Task: find the share of Cd replaced by Hg at which CdCN2 (R-3m) has a lattice parameter b of 3.60 Å (tolerance 0.01 Å). Method: PBEsol, in SIESTA 5.4.2. The admissible settings are 0, 33.3, 66.7 and 100 %, and no others.

First result, at 0 %, is 3.53 Å. The starting setting was at one end of the range, and it fell short. Hence only settings on the opposite side are left, and 66.7 % is tried next, giving 3.60 Å. This is close enough to the target, and the search ends here after two runs.